### Determination of the biaxial strain in the (001) plane at which NbVCN (P4/mmm) attains a prescribed density of states near the Fermi level

For NbVCN (P4/mmm), the biaxial strain in the (001) plane is sought at which the density of states near the Fermi level equals 0.605 states/eV per atom within a tolerance of 0.006 states/eV per atom. The calculations are done with PBEsol in GPAW. Calculations can be carried out only at the following settings: -2.4, -1.2, 0, +1.2 and +2.4 %.

The initial calculation at 0 % yields 0.554 states/eV per atom.

This value is too low. Since a single run does not show in which direction to move, a second run is made at +1.2 %. It gives 0.590 states/eV per atom.

The direction was correct but the step was insufficient. At +2.4 %, further along, the result is 0.618 states/eV per atom.

The target of 0.605 states/eV per atom lies between the results for +1.2 % and +2.4 %, which are neighbouring settings, but neither result is within the tolerance. The closer of the two is +2.4 %, with 0.618 states/eV per atom. A straight line between the two results reaches the target at about +1.8 %.

All of the runs discussed above appear in the following table, in chronological order.

| strain (%) | DOS within 0.2 eV of the Fermi level (states/eV per atom) |
|---|---|
| 0 | 0.554 |
| 1.2 | 0.590 |
| 2.4 | 0.618 |